Among 11 crystals that contain ruthenium, one with a formation energy of -1.9933 eV/atom is sought. The tolerance is 0.0600 eV/atom. Calculations run one by one with GPAW and PBEsol.

The table gives the known mean atomic mass for every candidate.

| candidate | mean atomic mass (u) |
|---|---|
| Co3RuSi3Ge (R3) | 54.3 |
| HfNbRu2O8 (P2/m) | 50.1 |
| VRu (CsCl type) | 76.0 |
| Co3Ni2IrRu2 (Pmmm) | 86.1 |
| TiAlNiRu (P4mm) | 58.7 |
| Co3Ru2W (P3m1) | 93.8 |
| Ni2PtRh2Ru (C2/m) | 103.2 |
| MgZrGaRu (F-43m) | 71.6 |
| Cu3Ru (Cmmm) | 72.9 |
| TaNb4Ru5 (P2/m) | 105.8 |
| Ru3WO8 (P2/m) | 51.3 |

For crystals that contain ruthenium, the mean atomic mass and the formation energy tend to rise together. A higher mean atomic mass usually means a higher formation energy. The search uses this pattern. The first candidate is TaNb4Ru5. Its formation energy comes out as -0.2582 eV/atom. The target is lower. Hence Co3RuSi3Ge is tried, whose mean atomic mass is lower at 54.3 u. Its value is -0.5624 eV/atom. The value is too high. The search moves to a lower mean atomic mass. For HfNbRu2O8, with 50.1 u, the result is -2.0246 eV/atom. This crystal meets the target of -1.9933 eV/atom. The search ends here.